### ZrH (P4_2/mmc): adjusting pressure to obtain a required Fermi velocity

The Fermi velocity of ZrH (P4_2/mmc) is to be brought to 3.93 ×10⁵ m/s, within 0.02 ×10⁵ m/s, by adjusting the pressure. All runs use PBE in FLEUR MaX-R8.1. The admissible settings are limited to 0, 3, 6 and 12 GPa.

The first run, at 3 GPa, gives 3.62 ×10⁵ m/s. Being too low, the result calls for a second run to establish the direction. At 0 GPa, the value is 3.53 ×10⁵ m/s.

A linear estimate from the last two results places the target near 13.3 GPa. At 12 GPa, the closest setting available, the value is 3.92 ×10⁵ m/s. This meets the target within the tolerance. The search concludes after three runs.